# Finding the pressure that gives AlGaIn2S6 (P-6m2) the wanted mean nearest-neighbour distance

What we want is the pressure at which AlGaIn2S6 (P-6m2) has a mean nearest-neighbour distance of 2.4141 Å, give or take 0.0020 Å. To find it, we run PBEsol calculations in GPAW. Before guessing, remember that the setting can only be 0, 1, 2 and 4 GPa, because those are the runs we are able to do.

We start at 4 GPa and get 2.3970 Å. We are too low at this point. The physics helps here: pressure usually brings the atoms closer together. So we move to 2 GPa, and that gives 2.4141 Å. Close enough to 2.4141 Å, and the search ends after two runs.